### Finding the right share of Mg replaced by Cd for a target transverse speed of sound of MgZnO2 (P3m1)

Using SevenNet-l3i5 in SevenNet 0.13.0, we search for the share of Mg replaced by Cd that gives MgZnO2 (P3m1) a transverse speed of sound of 3.3 km/s, within a tolerance of 0.1 km/s. Only the settings 0, 33.3, 66.7 and 100 % can actually be computed here.

Starting at 66.7 %, we obtain 2.4 km/s.

That is too low, and one run cannot tell us which way to go, so we try 0 % next. It gives 3.2 km/s.

This lands close enough to 3.3 km/s, and we stop.